Using the uniaxial strain along x to bring the volume per atom of Ti (hcp) to a chosen value

We used the unnamed code with PBEsol to work out which uniaxial strain along x gave Ti (hcp) a volume per atom of 16.31 Å³, allowing 0.03 Å³ either way. Only the settings -3, -2.5, -2, -1.5, -1, -0.5, 0, +0.5, +1, +1.5, +2, +2.5 and +3 % are admissible for the calculations.

Our first try was at +2.5 %, which came out at 17.16 Å³.

Since stretching a crystal usually gives it more volume, and our value was too high, we went to +1.5 % next. It came out at 17.00 Å³.

We drew a straight line through the last two points, which hit the target near −2.81 %. We ran at −3 %, the closest setting we had, and got 16.24 Å³.

The linear estimate from the last two runs put the target at about −2.59 %, so we went to −2.5 %, the nearest available setting. That gave 16.33 Å³.

That was within the tolerance, so we stopped there.